This search covers 15 carbon-doped crystals. The target is a maximum gap near the Fermi level of 1.184 eV, within 0.060 eV, calculated with r2SCAN in the unnamed plane-wave code for one candidate at a time. The table below lists the distance to the site's neighbours for each candidate, taken from earlier calculations.

<table>
<tr><th>candidate</th><th>crystal structure</th><th>defect</th><th>mean distance to neighbours (Å)</th></tr>
<tr><td>Ga3As2P</td><td>I-4m2</td><td>C-doped, cell of 30 atoms</td><td>2.022</td></tr>
<tr><td>Al5GaN6</td><td>P3m1</td><td>C-doped, cell of 48 atoms</td><td>1.956</td></tr>
<tr><td>ScGa2N3</td><td>P6_3mc</td><td>C-doped, cell of 48 atoms</td><td>2.059</td></tr>
<tr><td>YSc2In2N5</td><td>Imm2</td><td>C-doped, cell of 30 atoms</td><td>2.339</td></tr>
<tr><td>Sc2GaInN4</td><td>P3m1</td><td>C-doped, cell of 32 atoms</td><td>2.177</td></tr>
<tr><td>SnS2</td><td>Fd-3m</td><td>C-doped, cell of 24 atoms</td><td>2.233</td></tr>
<tr><td>Ge3N4</td><td>P31c</td><td>C-doped, cell of 28 atoms</td><td>1.895</td></tr>
<tr><td>Al3BAs4</td><td>P3m1</td><td>C-doped, cell of 32 atoms</td><td>1.988</td></tr>
<tr><td>Y2Sc2InN5</td><td>R3m</td><td>C-doped, cell of 30 atoms</td><td>2.385</td></tr>
<tr><td>Al4GaInN6</td><td>Cm</td><td>C-doped, cell of 48 atoms</td><td>2.001</td></tr>
<tr><td>SrTiO3</td><td>cubic perovskite</td><td>C-doped, cell of 40 atoms</td><td>2.049</td></tr>
<tr><td>YSc2InN4</td><td>I-4m2</td><td>C-doped, cell of 32 atoms</td><td>2.340</td></tr>
<tr><td>GaN</td><td>zinc blende</td><td>C-doped, cell of 32 atoms</td><td>1.953</td></tr>
<tr><td>Si2GeN4</td><td>Imma</td><td>C-doped, cell of 28 atoms</td><td>1.943</td></tr>
<tr><td>Li3N</td><td>P6/mmm</td><td>C-doped, cell of 32 atoms</td><td>2.114</td></tr>
</table>

The choice is guided by earlier results for carbon-doped crystals: in these, a larger distance to the site's neighbours mostly accompanies a smaller maximum gap near the Fermi level.

The first candidate is C-doped Ga3As2P, whose maximum gap near the Fermi level comes out as 1.460 eV. As the value is above the target, C-doped ScGa2N3 is tried next, having a larger distance to the site's neighbours (2.059 Å). It yields 1.227 eV. This crystal fulfils the requirement. No further candidates are examined.